Task: among 8 crystals that contain nitrogen, find one with a band gap of 2.879 eV, within 0.100 eV. I compute one candidate at a time, using DSH in VASP 6.6.1. Before computing the values, I relaxed the structures with PBEsol.

The mean atomic mass is known in advance for all candidates:

| candidate | mean atomic mass (u) |
|---|---|
| Al2GaN3 (Imm2) | 27.6 |
| Zr2N2O (I4/mmm) | 45.3 |
| Sc2GaInN4 (P2/m) | 41.3 |
| ScAlN2 (Pmc2_1) | 25.0 |
| ScInN2 (Pmma) | 46.9 |
| YSc2InN4 (P2/m) | 43.7 |
| GaBN2 (P3m1) | 27.1 |
| ScGaN2 (Pmc2_1) | 35.7 |

Previous results for crystals that contain nitrogen link mean atomic mass and band gap. Those with a higher mean atomic mass mostly have a smaller band gap, and I choose on that basis.

The first calculation, for ScGaN2, gives 3.994 eV. The result is above the target, so the next pick has a higher mean atomic mass. That is YSc2InN4, with 43.7 u, and it gives 1.983 eV. The last two results, joined by a straight line, point to a mean atomic mass of about 40.1 u. I pick Sc2GaInN4, at 41.3 u, and get 3.168 eV. I made three runs in total and found nothing. Judging by those results and the search rule, the wanted mean atomic mass lies between 41.3 u and 43.7 u. I have no untried candidate there. The closest I got was 3.168 eV, for Sc2GaInN4.